# Searching among crystals that contain oxygen for a crystal with a target exciton binding energy

Which of 15 crystals that contain oxygen has an exciton binding energy of 0.581 eV, within 0.040 eV? The exciton binding energy is calculated for one candidate at a time with HSE06+BSE in VASP. The geometries come from a prior relaxation with PBEsol, a method other than the one used for the properties. For each candidate, the table lists the refractive index at 589 nm with excitons obtained in earlier calculations.

\begin{tabular}{lrr}
\hline
candidate & structure & refractive index at 589 nm, with excitons \\
\hline
SiO2 & P3\_221 & 1.587 \\
MgTa2O6 & C2/m & 2.095 \\
BaSrTi2O6 & Imm2 & 2.466 \\
MgNb2O6 & C2/m & 2.171 \\
SrZrO3 & R3c & 2.113 \\
KLiTa2O6 & R3 & 2.231 \\
ZrHfO4 & P2\_1/m & 1.856 \\
SiO2 & I-42d & 1.518 \\
TiZnO3 & R-3 & 2.421 \\
KTaO3 & R-3 & 1.950 \\
BaTiO3 & Amm2 & 2.451 \\
SiO2 & P4\_12\_12 & 1.524 \\
HfTiO4 & P2\_1/m & 1.978 \\
SiO2 & rutile & 1.784 \\
HfSnO4 & P2\_1/m & 1.837 \\
\hline
\end{tabular}

The choice of candidates is guided by a trend seen in earlier results for crystals that contain oxygen: where the refractive index at 589 nm with excitons is higher, the exciton binding energy is mostly smaller.

The first run is for KTaO3 and gives 1.646 eV. Because the last result exceeds the target, BaSrTi2O6 is taken next for its higher refractive index at 589 nm with excitons of 2.466. Its result is 0.380 eV. The straight line through the two latest results reaches the target at a refractive index at 589 nm with excitons near 2.384, so TiZnO3, at 2.421 the nearest remaining choice, is calculated next. It gives 0.420 eV. Because the last result falls short of the target, KLiTa2O6 is taken next for its lower refractive index at 589 nm with excitons of 2.231. Its result is 0.607 eV. The deviation is within the tolerance. The crystal sought has therefore been found after four runs.